The task was to set the share of Te replaced by Sb so that Mg2Cd2Te3Se (C2) had a lattice parameter a of 14.270 Å, within 0.020 Å. Calculations with PBEsol in the unnamed code answered it. Runs were possible only at 0, 5.56, 8.33 and 16.67 %.

A first run at 0 % came out at 14.194 Å.

The first run had used the setting at one end of the range. Its result was too low. Only settings on one side were left. The next was 5.56 %. It gave 14.263 Å. This was within the tolerance. The search stopped.